### Searching crystals of three elements for a chosen Young's modulus

Among 16 crystals of three elements, we looked for one with a Young's modulus of 157.4 GPa, allowing 10.0 GPa, and evaluated the candidates one by one with PET-OMAD-S in UPET.

Earlier calculations provide the mean nearest-neighbour distance for the candidates, as summarised in the table.

```
candidate	mean nearest-neighbour distance (Å)
Al6AsP5 (P3m1)	2.374
CdSnSb2 (I-42d)	2.804
Si5Ge2C (P-42m)	2.129
Sr6TiO8 (Fm-3m)	2.275
AgBiS2 (R-3m)	2.745
Ga3Sb2As (I-4m2)	2.564
NaAgCl2 (P4/mmm)	2.740
RuWGe2 (Heusler)	2.649
Hf2SN2 (P6_3/mmc)	2.234
Ba2BrN (R-3m)	2.936
ZrHfN (Pmn2_1)	2.224
MgZn4S5 (R3m)	2.330
AlRh2W (P4/mmm)	2.606
Mo2BAs (P-6m2)	2.339
RbInSe2 (R-3m)	2.935
ZrW2N3 (P-3m1)	2.154
```

Earlier results for crystals of three elements show that those with a larger mean nearest-neighbour distance mostly have a lower Young's modulus, which guides the choice among these candidates. Starting with Al6AsP5, we obtain 106.7 GPa. Too low, so a smaller mean nearest-neighbour distance was needed next. Hf2SN2, with a mean nearest-neighbour distance of 2.234 Å, yields 199.1 GPa. Joining the last two results by a straight line suggests a mean nearest-neighbour distance of roughly 2.297 Å. The closest remaining candidate is Sr6TiO8, at 2.275 Å, which yields 158.1 GPa. This lies within the tolerance around the target of 157.4 GPa, so this crystal is the one sought, found after three runs.